Screening crystals of three elements for a target band gap

The search looked for a band gap of 3.3 eV, within 0.1 eV, among 13 crystals of three elements. Each candidate was calculated in turn in VASP at the mBJ level. All crystals were taken in structures that had already been relaxed with PBEsol. The following table gives the known mean atomic mass of each candidate.

```
candidate         structure  mean atomic mass (u)
GaAlN2               P4/mmm                    31
Mg2TeSe                R-3m                    64
GeSnO4                   C2                    43
PbSe2O5              P2_1/c                    56
ZnSnP2                I-42d                    62
LaYO3                 P-3m1                    55
SnTeO4                 Cmmm                    52
KNbO3      cubic perovskite                    36
GaInSb2                 R3m                   107
Ag3AsSe3                R3c                    91
ZnIn2Se4                I-4                    87
ZnSnO3                  R-3                    46
MgZn2S3                P3m1                    42
```

In earlier results for crystals of three elements, those with a higher mean atomic mass tended to have a smaller band gap. Candidates were chosen with this in mind.

The calculation for GeSnO4, the starting candidate, gave 4.7 eV.

The value lay above the target, so ZnSnP2, with a higher mean atomic mass (62 u), followed. It gave 1.7 eV.

Taking a linear estimate through the two latest results, the target corresponded to a mean atomic mass of about 52 u. SnTeO4 came nearest with 52 u and gave 1.1 eV.

SnTeO4 went against the expected trend, moving away from the target, which showed that more than the mean atomic mass mattered. Since the value fell short of the target, the next candidate was ZnSnO3, with a lower mean atomic mass of 46 u. Its result was 3.3 eV.

This crystal matched the target of 3.3 eV, and the search was ended after four runs.